Problem: at which pressure does the change in volume per atom of Zn3Cd2Te4Se (R3m) reach -1.9 %, within 0.1 %? Calculations with PBEsol in VASP 6.6.1 answer this. Results can be obtained for 0.5, 1, 1.5 and 2 GPa, and for no other settings.

The first run, at 1.5 GPa, gives -2.9 %. Too low so far. A second run at 2 GPa, needed to see the direction, gives -3.7 %.

Drawing a straight line through the last two results puts the target at about 0.88 GPa, so 1 GPa is run next and gives -2.0 %. That result is close enough to the target of -1.9 %, and the search stops after three runs.

Below is a summary of all runs, kept in the order in which they were performed.

| pressure (GPa) | change in volume (%) |
|---|---|
| 1.5 | -2.9 |
| 2 | -3.7 |
| 1 | -2.0 |